**Selecting among crystals of two elements by effective electron mass**

Calculations with WC in FLEUR determine the effective electron mass of 11 crystals of two elements, one at a time, until one comes to 0.33 mₑ, within 0.01 mₑ. Structures used here come from an earlier relaxation with PBEsol.

For each candidate, the minimum direct gap is known from earlier calculations:

| candidate | structure | minimum direct gap (eV) |
|---|---|---|
| ZnS | zinc blende | 2.1 |
| MgSe | rock salt | 2.5 |
| GaN | wurtzite | 1.9 |
| ZnSe | zinc blende | 1.2 |
| KBr | CsCl type | 4.3 |
| Na3Sb | P6_3/mmc | 0.4 |
| BAs | zinc blende | 3.3 |
| ZnO | wurtzite | 0.7 |
| MgS | wurtzite | 3.3 |
| BN | wurtzite | 8.2 |
| Na2O | antifluorite | 2.0 |

Among crystals of two elements, a larger minimum direct gap has mostly gone with a larger effective electron mass in earlier results. The search uses this to pick the next candidate.

A first calculation for MgSe yields 0.29 mₑ. The result falls short of the target. BAs, whose minimum direct gap is larger at 3.3 eV, follows and gives 0.30 mₑ. Since the value is below the target, KBr is chosen for its larger minimum direct gap of 4.3 eV. Its result is 0.32 mₑ. This is the crystal that was looked for, and the search ends.